**Search among films that contain phosphorus for a given electron affinity**

Which of 12 films that contain phosphorus had an electron affinity of 3.951 eV, to within 0.050 eV, was determined by calculating one candidate at a time with r2SCAN in the unnamed plane-wave code.

Before the search, the band gap of each candidate was known from earlier calculations. The values were these.

```
candidate,crystal structure,film,band gap (eV)
AlGaInP3(010),Imm2,4.0 Å,2.06
Ga2InAsP2(010),Imm2,6.0 Å,0.25
AlGa4P5(100),Imm2,3.9 Å,2.31
Li5Zn7Ag2P7(110),–,"14 Å, Ag at the surface",1.03
BaCdPF(100),P4/nmm,10.9 Å,1.24
Ga2InAs2P(11-20),P3m1,6.2 Å,0.68
Al3In3SbAs3P2(10-10),P31m,6.2 Å,1.21
ScPO4(100),I-4,8.6 Å,3.17
InP(10-10),wurtzite,7.1 Å,1.54
RuPSe(010),P2_1/c,5.9 Å,0.34
GaInAsP(010),Cm,4.1 Å,2.19
Al6As5P(010),Cm,18.1 Å,1.35
```

Earlier results for films that contain phosphorus had shown that those with a larger band gap mostly had a smaller electron affinity. This guided the choice of candidates.

1. The first candidate was Ga2InAsP2(010), with an electron affinity of 5.038 eV.
2. The value lay above the target. InP(10-10), with a larger band gap of 1.54 eV, was calculated next and gave 3.867 eV.
3. A straight line through the last two results put the target at a band gap of about 1.45 eV. Of the remaining candidates, Al6As5P(010) (1.35 eV) came nearest and gave 4.317 eV.

After three runs, the search was closed with no crystal found. The guiding rule and the earlier results placed the band gap of the wanted crystal between 1.35 eV and 1.54 eV. No candidate left to try lay in this interval. The nearest value obtained was 3.867 eV, for InP(10-10).